Find the biaxial strain in the (100) plane at which Ga (Cmce) has a volume per atom of 20.06 Å³, within 0.03 Å³. The runs use PBEsol in SIESTA 5.4.2. Runs are possible only at 0, +1.2, +2.4 and +3.6 %.

Start at 0 %: the result is 19.44 Å³. So far the result is too low, and stretching a crystal usually gives it more volume. This points to +2.4 %, which gives 19.83 Å³. The last two runs, joined by a straight line, meet the target at about +3.8 %. At +3.6 %, the nearest setting, the result is 20.05 Å³. This matches 20.06 Å³ within the tolerance, which ends the search.

The runs are listed below in the order in which they were made.

```
strain (%)  volume per atom (Å³)
0                          19.44
2.4                        19.83
3.6                        20.05
```